## Searching crystals that contain sodium for a given longitudinal speed of sound

Which of 16 crystals that contain sodium has a longitudinal speed of sound of 7.470 km/s? A deviation of up to 0.200 km/s is accepted. The longitudinal speed of sound is computed with PBEsol in VASP 6.6.1, for one crystal after another. The table below gives the known volume per atom of each candidate. The values are taken from earlier calculations.

| candidate | structure | volume per atom (Å³) |
|---|---|---|
| Na2NbVO6 | Fm-3m | 11.22 |
| BaNa2 | P6_3/mmc | 43.60 |
| NaHfCuN2 | P-4m2 | 15.17 |
| NaLi3F4 | Pm-3m | 9.40 |
| Na2LiCo3O6 | C2/m | 8.89 |
| CsKNaAlH6 | F-43m | 14.14 |
| NaFeAs | P4/nmm | 17.06 |
| NaHO | P2_1/m | 10.34 |
| NaZn2TlF6 | Pmm2 | 13.40 |
| NaAl2AgSe4 | I-4 | 25.12 |
| NaGaSe2 | R-3m | 21.37 |
| NaInS2 | R-3m | 20.73 |
| Na4MgZn3As4 | I-42m | 20.57 |
| Na3BiSe4 | I-43m | 25.66 |
| KNaPdH4 | I-4m2 | 15.74 |
| Na3AuO | Pm-3m | 18.82 |

Earlier results for crystals that contain sodium show that those with a larger volume per atom mostly have a lower longitudinal speed of sound. This guides the choice of candidates.

The first candidate is NaGaSe2. Its longitudinal speed of sound comes out as 4.148 km/s. The result lies below the target. The search moves to a smaller volume per atom. The next candidate is Na2LiCo3O6, with 8.89 Å³. It yields 7.375 km/s. This is the crystal the search was looking for. It was found after two runs.